**Finding the biaxial strain in the (110) plane that gives WO3 (P4/nmm) its target volume per atom**

Task for WO3 (P4/nmm): tune the biaxial strain in the (110) plane until the volume per atom hits 14.188 Å³, within 0.050 Å³. All runs use PBE in VASP 6.6.1. The setup allows runs at -3, -2, -1 and 0 % and at no other settings.

Starting point -2 %. Result: 13.822 Å³. We know that stretching a crystal usually gives it more volume. With the value too low, the next setting is -1 %, and it returns 14.084 Å³. The trend is right but the step too small. We push on to 0 % and obtain 14.340 Å³. Between the neighbouring settings -1 % and 0 %, the result passes 14.188 Å³, but neither run lands within the tolerance. The closest setting is -1 % with 14.084 Å³. A linear estimate places the target at roughly -0.6 %.